Calculations with PBEsol in VASP 6.6.1 were run one candidate at a time to find which of 15 crystals of space group P3m1 that contain antimony had a maximum zone-centre phonon frequency without LO shift of 308 cm⁻¹, within 20 cm⁻¹.

The known mean atomic mass of each candidate is given below.

| candidate | mean atomic mass (u) |
|---|---|
| Al2Ga4Sb3As3 | 77 |
| GaBSbAs | 69 |
| SrCd2SbP | 93 |
| GaIn2Sb3 | 111 |
| AlSb2P2N | 58 |
| InBSbAs | 81 |
| AlBSbAs | 59 |
| AlGa3Sb4 | 90 |
| In2SbAs | 107 |
| CuSbS2 | 62 |
| AlSbAs2 | 75 |
| In6SbAs5 | 99 |
| Ga2SbP | 73 |
| Al2SbAsP2 | 52 |
| Al3SbAs2 | 59 |

Earlier results for crystals of space group P3m1 that contain antimony showed that those with a higher mean atomic mass mostly had a lower maximum zone-centre phonon frequency without LO shift, and this guided the choice of candidates.

The search began with AlBSbAs. Its maximum zone-centre phonon frequency without LO shift was calculated as 539 cm⁻¹. With the result too high, we chose InBSbAs, whose mean atomic mass of 81 u was higher. Its calculation gave 700 cm⁻¹. InBSbAs did not follow the rule of thumb, and its result ended further from the target. The mean atomic mass therefore did not fully decide the outcome, and we carried on. With the result too high, we chose In2SbAs, whose mean atomic mass of 107 u was higher. Its calculation gave 203 cm⁻¹. From the last two results, a linear estimate pointed to a mean atomic mass of about 102 u. Among the remaining candidates, In6SbAs5 was closest, with 99 u, and its result was 222 cm⁻¹. The value fell short of the target, so the search turned to a crystal with a lower mean atomic mass, AlGa3Sb4 at 90 u. The result was 319 cm⁻¹. That result matched 308 cm⁻¹ within the tolerance, so the search stopped after five runs.